Goal: among 14 crystals that contain germanium, one with a bulk modulus of 211.10 GPa, within 8.00 GPa. Candidates run one by one with SevenNet-0 in SevenNet 0.13.0.

Volume per atom for each candidate, from earlier calculations:

| candidate | structure | volume per atom (Å³) |
|---|---|---|
| BaLuAl4Ge4 | P2/m | 22.963 |
| NiRuSiGe | P2_1/m | 13.772 |
| SiGeO4 | Cmmm | 8.865 |
| SiGe9 | R3m | 23.287 |
| NiPtSiGe | Pmn2_1 | 14.518 |
| Zn2SiGeN4 | Pc | 11.135 |
| Co3IrSi3Ge | Pm | 12.745 |
| Si6Ge3Sn2C | Cm | 20.930 |
| VGeO4 | P-42_1m | 10.047 |
| ZrGe2SnO8 | P2/m | 11.308 |
| Co3W3Si2Ge | P-6 | 13.075 |
| V6GeSn | Pm-3 | 14.421 |
| WSiGe | P4/mmm | 14.622 |
| ZnIn6GeN8 | P3m1 | 15.027 |

Earlier results for crystals that contain germanium show that those with a larger volume per atom mostly have a lower bulk modulus. This guides the choice. The first candidate, Zn2SiGeN4, gives 177.27 GPa. The result is too low, so SiGeO4 follows, its volume per atom smaller at 8.865 Å³. Result 247.42 GPa. Linear estimate from the last two results: volume per atom about 10.040 Å³. Closest remaining is VGeO4, at 10.047 Å³, giving 210.42 GPa. This crystal lies within tolerance of the target, and the search is complete.